# Finding a crystal with the wanted elastic constant C11 among crystals of space group R3m

Among 13 crystals of space group R3m, we look for one with an elastic constant C11 of 107 GPa, to within 9 GPa. Each candidate is calculated in turn, with PET-OMAD-S in UPET 0.3.1.

We start from known values. Earlier calculations give the following volumes per atom:

```
candidate    volume per atom (Å³)
Mg2Zn3TeS4                   22.2
ZnGeN2                       11.5
Ga7As3N4                     15.7
HfTaC2                       14.7
VWPC                         11.9
Ge4SeS7                      19.1
CdGeN2                       13.4
HgBiAs                       27.3
Li4Al2CdPd                   15.1
CuRh2N2Cl2                   13.7
Ca4In4Sb3As                  29.5
Mg4Te2SeS                    28.6
Hg2TeSe                      31.7
```

Earlier results for crystals of space group R3m show that those with a larger volume per atom mostly have a lower elastic constant C11. We use this to guide the choice.

The first candidate is HfTaC2, and its elastic constant C11 comes out as 279 GPa. The value is too high. Going to a larger volume per atom, the next candidate is HgBiAs at 27.3 Å³, giving 42 GPa. By a linear estimate, the target should sit at a volume per atom near 23.8 Å³. So we try Mg2Zn3TeS4, whose volume per atom of 22.2 Å³ is closest, and obtain 90 GPa. The last two results, joined by a straight line, suggest a volume per atom of about 20.4 Å³. Nearest among the rest is Ge4SeS7 with 19.1 Å³, and it comes out at 110 GPa. That does it: Ge4SeS7 gives 110 GPa, within tolerance, after four runs.